The question addressed here is which biaxial strain in the (10-10) plane gives Ti5Al2C3 (R-3m) an in-plane stress of 1.71 GPa, with a tolerance of 0.40 GPa. The answer is obtained from PBEsol calculations in the unnamed plane-wave code. The set of admissible settings is restricted to -1, -0.5, +0.5 and +1 %.

A first calculation is carried out at +1 %. It gives 3.46 GPa.
At this stage the result is too high. It is known that more stretching needs more tensile stress. The search therefore moves to -0.5 %, where the calculated value is -1.84 GPa.
A linear estimate based on the last two results places the target near +0.50 %. The run is made at the closest available setting, +0.5 %, and yields 1.77 GPa.
As this lies within the tolerance, the search terminates here.